The aim is to find, by calculation with PBE in VASP, the biaxial strain in the (100) plane for which the density of NbWSi4 (C2/m) equals 7.481 g/cm³ within 0.010 g/cm³. Calculations are available at 0, +0.75, +1.5 and +2.25 % and at no other settings.

We begin at 0 %, where the calculation yields 7.577 g/cm³. It is known that stretching a crystal usually lowers its density. Given a value that is too high, the search turns to +0.75 %, where the result is 7.487 g/cm³. Here the result agrees with the target of 7.481 g/cm³ to within the tolerance, and the search closes after two runs.